The aim is to find, among 12 crystals of space group I-4m2 that contain phosphorus, one with a maximum zone-centre phonon frequency without LO shift of 297.4 cm⁻¹ within 5.0 cm⁻¹. Candidates are calculated one by one using MACE-MPA-0 in MACE. Earlier calculations give the following values of bulk modulus for the candidates.

| candidate | bulk modulus (GPa) |
|---|---|
| Al3As2P | 87.87 |
| In3Sb2P | 47.06 |
| AlB2PN2 | 156.32 |
| GaIn2As2P | 59.98 |
| GaIn2Sb2P | 49.67 |
| In5As4P | 55.80 |
| Ga5As4P | 68.68 |
| Ga2CuPS2 | 72.07 |
| GaIn2Bi2P | 44.07 |
| AlGa4As4P | 72.36 |
| AlIn2AsP2 | 71.70 |
| In3AsP2 | 63.88 |

The search draws on a trend seen in earlier results for crystals of space group I-4m2 that contain phosphorus, where a higher bulk modulus mostly comes with a higher maximum zone-centre phonon frequency without LO shift.

The calculation for AlGa4As4P, the first candidate, yields a maximum zone-centre phonon frequency without LO shift of 344.0 cm⁻¹.

As the value exceeds the target, a crystal with a lower bulk modulus is chosen next. This is In5As4P, at 55.80 GPa, and the result is 296.4 cm⁻¹.

As this falls within the tolerance, the search ends with this crystal after two runs.